We're searching for the pressure that gives Mg2Si (antifluorite) a mean nearest-neighbour distance of 2.76 Å, plus or minus 0.01 Å, by running PET-OMat-S in UPET at several settings. The set of possible runs is limited to 0, 1.5, 3 and 4.5 GPa.

The first run, at 3 GPa, gives 2.71 Å. The value so far is too low. We know that pressure usually brings the atoms closer together, so the next setting should lie on the side that corrects this. That points to 0 GPa, which gives 2.76 Å. That meets the target of 2.76 Å within the tolerance. The search took two runs in total.